How the biaxial strain in the (001) plane can be chosen to give WMo3Se4S4 (Pm) a set band gap

We now ask at which biaxial strain in the (001) plane the band gap of WMo3Se4S4 (Pm) reaches 0.884 eV, to within 0.010 eV, and we answer this with calculations using PBE in CP2K 2026.2. The geometries entering these calculations come from a prior relaxation with rev-vdW-DF2. The calculations, however, can be carried out only at -2, -1, 0, +1 and +2 %, so any answer has to come from among these settings.

The first run, at 0 %, gives 0.774 eV. Since the result is too low and one point does not reveal the direction, we try +1 % next and obtain 0.617 eV. Fitting a straight line to the last two points, we expect the target at about -0.7 %, so the next run is at -1 %, the nearest available setting. It yields 0.858 eV. Going on in the same direction, to -2 %, because the last step did not go far enough, we obtain 0.907 eV. The target of 0.884 eV falls between the results for -2 % and -1 %, two adjacent settings, and neither is close enough to count. We therefore report the closer one, -2 %, with 0.907 eV, and note that a linear estimate puts the target at about -1.5 %.